A minimum direct gap of 2.03 eV, within 0.09 eV, is the target for a search among 11 crystals with the spinel structure. Each candidate is calculated in turn with r2SCAN in VASP 6.6.1.

For each candidate, the volume per atom has been obtained in earlier calculations. The values are as follows.

```
candidate  volume per atom (Å³)
Y2CdS4                     25.4
Mg2GeO4                    10.0
La2CdS4                    28.9
HgAl2Se4                   23.1
Al2CdSe4                   22.9
Y2CdSe4                    28.9
MnRh2O4                    11.4
In2CdS4                    23.3
CdAl2O4                    10.5
Ga2CdS4                    20.2
Ge2SiN4                     9.4
```

The choice is guided by earlier results for crystals with the spinel structure, in which a larger volume per atom mostly came with a smaller minimum direct gap.

The search starts with La2CdS4, which gives 1.54 eV. As the last value lies below the target, Y2CdS4, with a smaller volume per atom of 25.4 Å³, follows. It yields 1.58 eV. A smaller volume per atom is sought because the last value is too low. The candidate Al2CdSe4 (22.9 Å³) is taken and gives 2.08 eV. This is the crystal that was looked for. The search is concluded after three runs.